### Lattice parameter a of MgAg (CsCl type) as a function of pressure

The aim is to find the pressure for which MgAg (CsCl type) has a lattice parameter a of 3.1253 Å, with a tolerance of 0.0080 Å. Each run is a calculation with PBEsol in the unnamed plane-wave code. Results can be looked up for the settings 0, 5, 10 and 15 GPa, but not for any intermediate setting.

A first calculation at 0 GPa yields 3.2840 Å. We know that pressure usually shortens the lattice parameters. With the value too high, the next run uses 5 GPa and gives 3.2190 Å. Drawing a straight line through the last two results, we expect the target at about 12.2 GPa. The run at 10 GPa, the nearest setting we can use, gives 3.1684 Å. A straight line through the two latest points meets the target at roughly 14.3 GPa, so the next run is at the nearest available setting, 15 GPa. It yields 3.1267 Å. Since this is within the tolerance, the search is complete.